### Finding the thickness of a film with (11-20) faces at which MgCdSeS (P3m1) has the wanted mean nearest-neighbour distance

The question for MgCdSeS (P3m1) is at which thickness of a film with (11-20) faces its mean nearest-neighbour distance reaches 2.4804 Å, within 0.0030 Å. We answer it with r2SCAN calculations in the unnamed plane-wave code. We can run the calculation at 4.2, 8.3, 12.5 and 16.7 Å, but not at settings between these values.

At 12.5 Å, the starting point, the result is 2.4729 Å. Too low, and with one run we do not know in which direction to change the setting. The second run, at 8.3 Å, gives 2.4598 Å. The value moved the wrong way, so the next setting is 16.7 Å, on the other side, with a result of 2.4806 Å. That meets the target of 2.4804 Å within the tolerance, which ends the search after three runs.